### A screen of crystals that contain silicon by band gap

We look for a crystal with a band gap of 1.962 eV, allowing 0.200 eV, among 10 crystals that contain silicon. One candidate at a time is calculated with HSE06+D3(BJ)-ATM in the unnamed code. Before these calculations, the structures had been relaxed with another method, PBEsol.

The mean atomic mass of each candidate is already known and is listed in the table below.

```
candidate	mean atomic mass (u)
Mg4SiSn3N8 (P3m1)	37.09
TiSiO4 (C2)	23.32
ZrSiN2O (Cc)	32.66
W2MoSi6 (C222)	70.24
SiGe2SnO8 (Immm)	35.00
SiGeO4 (I4_1md)	27.45
SiGeN2O (Cc)	28.95
Si2SnO6 (C2)	30.10
Si4SnC5 (R3m)	29.11
SnSiO4 (I4_1md)	35.13
```

For crystals that contain silicon, previous results suggest a simple guide: where the mean atomic mass is higher, the band gap is mostly smaller. The candidates are picked with this in mind.

1. The first candidate is ZrSiN2O, with a band gap of 4.709 eV.
2. That is too high, so the next candidate has a higher mean atomic mass: Mg4SiSn3N8, with 37.09 u. It gives 0.975 eV.
3. A straight line through the last two results puts the target at a mean atomic mass of about 35.92 u. Of the candidates left, SnSiO4 comes nearest (35.13 u), and it gives 4.313 eV.

The search stops here without a result. Applied to the results so far, the rule used in this search narrows the mean atomic mass of the wanted crystal to the interval from 35.13 u to 37.09 u. No untried candidate lies in that interval. The closest computed value is 0.975 eV, which is that of Mg4SiSn3N8.